Which of the crystals that contain thallium has the wanted formation energy

Among 14 crystals that contain thallium, we want one with a formation energy of −1.32 eV/atom, give or take 0.09 eV/atom. The calculations use PBEsol in Quantum ESPRESSO and treat one candidate per run. The following table gives the known mean atomic mass of each candidate.

```
candidate   structure  mean atomic mass (u)
Li2Tl2SnS4       Ibam                 74.40
AlTlSeS           R3m                 85.60
LaTl2        P6_3/mmc                182.56
Ti3TlN          Pm-3m                 72.40
Tl3AsS3           R3m                112.03
NaTlGeF6        F-43m                 46.00
GaTlSe2        I4/mcm                108.01
TlTcO4         I4_1/a                 60.90
AlGaTlP3         P3m1                 65.67
ScTlF4         P4/mmm                 54.22
Tl2Au2SnS4       Ibam                116.63
TlAgSe2         I-42d                117.55
TlAgO2           R-3m                 86.06
Tl2BrCl          R-3m                131.03
```

In earlier results for crystals that contain thallium, the formation energy has mostly been higher where the mean atomic mass is higher, so the mean atomic mass serves as a guide for picking candidates. Our first calculation, for AlGaTlP3, gives a formation energy of −0.21 eV/atom. That is too high, so the next candidate has a lower mean atomic mass: NaTlGeF6, with 46.00 u. It gives −2.46 eV/atom. The linear estimate from the last two results is a mean atomic mass of about 55.97 u. We take ScTlF4, the nearest candidate left with 54.22 u, and obtain −3.19 eV/atom. Here the rule of thumb fails: the result for ScTlF4 lies further from the target. The mean atomic mass is only part of the picture, and the search continues. Since the value is too low, we pick TlTcO4, whose mean atomic mass is higher at 60.90 u. The calculation gives −1.38 eV/atom. This is the crystal the search was looking for.